We sought the pressure at which the change in volume per atom of Al2GaPtRu2 (Cmmm) reaches −2.976 %, within 0.200 %. The change in volume per atom was calculated with PBE in the unnamed plane-wave code. Only 2.5, 5, 7.5 and 10 GPa are available as settings for the runs.

At 2.5 GPa, the result is −1.207 %.
Since the first run used an extreme setting and came out too high, the search could only continue in one direction. 7.5 GPa was next and gave −3.398 %.
The results at 2.5 GPa and 7.5 GPa bracket the target. A run at 5 GPa, between them, gives −2.336 %.
Neither 5 GPa nor 7.5 GPa gives a result within the tolerance, although the two settings are neighbours and the target of −2.976 % lies between their results. The best result is −3.398 %, for 7.5 GPa. A straight line through both results reaches the target at roughly 6.5 GPa.